## Biaxial strain in the (0001) plane required for a given in-plane stress of AlB2PN2 (P3m1)

The question is which biaxial strain in the (0001) plane brings the in-plane stress of AlB2PN2 (P3m1) to 5.436 GPa, within 0.700 GPa. It is answered by r2SCAN calculations carried out with GPAW. Runs are available at -1.5, -0.75, +0.75 and +1.5 % and at no intermediate or further settings.

The first calculation is done at −1.5 % and gives −7.428 GPa. It is known that more stretching needs more tensile stress. With the current value too low, this points to −0.75 % as the next setting. The run gave −3.774 GPa. The last step did not go far enough, although the direction was correct. The run at +0.75 % gives 3.539 GPa. The last step went in the right direction but not far enough, so the next run is at +1.5 %. It gives 6.846 GPa. Since +0.75 % and +1.5 % are neighbours and their results bracket 5.436 GPa without either falling within the tolerance, no setting satisfies the search. The nearest result, 6.846 GPa, belongs to +1.5 %. By linear interpolation the target would be reached at about +1.18 %.